Calculations with G0W0@PBE in VASP were made, one candidate at a time, to find which of 9 crystals of space group I4/mcm had a band gap of 3.079 eV within 0.200 eV. These calculations used structures relaxed previously with PBE.

The mean atomic mass of each candidate was already known and is listed below.

```
candidate	mean atomic mass (u)
LaAlO3	42.78
YAlO3	32.78
SrTiO3	36.70
GaTlTe2	132.33
KHF2	19.53
NaInTe2	98.25
SrSnO3	50.87
LiInTe2	94.24
AlInO3	37.96
```

For crystals of space group I4/mcm, a higher mean atomic mass had mostly gone with a smaller band gap in earlier results, and this was used to decide which candidate to try.

The calculation for NaInTe2, taken first, gave 1.280 eV. Too low, so the search moved to a lower mean atomic mass, choosing LiInTe2 at 94.24 u. It gave 1.062 eV. With LiInTe2, the result moved away from the target despite its mean atomic mass. The rule of thumb did not hold here, and the search went on. Being too low, the result pointed to a lower mean atomic mass. SrSnO3 (50.87 u) was calculated next and gave 2.984 eV. Its result matched 3.079 eV within the tolerance, which made it the crystal looked for.